At which biaxial strain in the (001) plane does the strain normal to the plane of Sr2SnO4 (I4/mmm) reach 1.041 %, within 0.100 %? Calculations with PBEsol in VASP answer this. Calculations can be done at -2, -1, +1 and +2 % and at no other setting.

A first calculation at +2 % yields -1.227 %.

It is known that a crystal that is stretched in a plane usually gets thinner across it. With the current value too low, the search continues at +1 %, which yields -0.626 %.

The last two runs, joined by a straight line, point to about -1.8 %. At -2 %, the nearest setting available, the result is 1.340 %.

Since the target falls between the results at -2 % and +1 %, a run at -1 %, which lies between the two, comes next and gives 0.650 %.

The neighbouring settings -2 % and -1 % give results on either side of 1.041 %, but neither lies within the tolerance. The closer of the two is -2 %, with 1.340 %. A straight line between the two results reaches 1.041 % at about -1.6 %.